# Tuning the electron affinity of WMoTe2S2 (single layer) through the biaxial strain in its plane

To find the biaxial strain in its plane that gives WMoTe2S2 (single layer) an electron affinity of 4.306 eV (within 0.020 eV), I ran VASP with r2SCAN at several settings. The calculations can only be done at 0, +1, +2 and +3 %, so those are the values to pick from.

At 0 %, the result was 3.882 eV. The value from the first run was too low, and that run already used an extreme setting. So the search can only go one way. +1 % comes next and gives 4.031 eV. A straight line through the two latest results hits the target near +2.8 %. The nearest setting is +3 %, and there the result was 4.317 eV. This lies within the tolerance of the target. The search took three runs.